### Ga2InAsP2 (P3m1): setting the lattice parameter c by pressure

Calculations with PBEsol, run in VASP 6.6.1, are used to find the pressure at which Ga2InAsP2 (P3m1) has a lattice parameter c of 9.781 Å to within 0.010 Å. Only the following settings can be calculated: 0, 2, 4 and 6 GPa.

At 0 GPa, the first result is 9.863 Å. 2 GPa is chosen next because the value is too high and pressure usually shortens the lattice parameters. It gives 9.785 Å. The result is close enough to the target, and no further runs are needed.